Among 16 crystals of space group R3 that contain tin, a crystal is sought with a transverse speed of sound of 3.44 km/s, within a tolerance of 0.09 km/s. The transverse speed of sound of each candidate is calculated in turn with PET-OMat-S, using UPET. The table below gives the mean atomic mass of every candidate, which is known in advance.

```
candidate   mean atomic mass (u)
Ru4SiSn3                    98.6
NiAuSn2                    123.3
Mg2GeSnO6                   33.6
Ge7Sn5                      91.8
Hf3Sn3N8                    71.7
HfNi2SnO6                   51.1
Ti2MnSnO6                   36.5
Mg2ZrSnS6                   45.1
Si6Ge7Sn                    56.8
MnZnSn2O6                   45.4
Ru4Ge3Sn                    92.6
TiCo2SnO6                   38.0
Zr3Nb3SnSb                  99.1
CoAuSn2                    123.3
Li2WSnO6                    41.2
Si5SnC6                     27.6
```

Earlier results for crystals of space group R3 that contain tin show that those with a higher mean atomic mass mostly have a lower transverse speed of sound, and this guides the choice of candidates.

The first calculation, for Ru4SiSn3, gives a transverse speed of sound of 2.38 km/s.

The result lies below the target. A candidate with a lower mean atomic mass is therefore selected, namely Si6Ge7Sn, at 56.8 u, and its calculation yields 3.40 km/s.

This crystal thus satisfies the criterion, and the search ends here.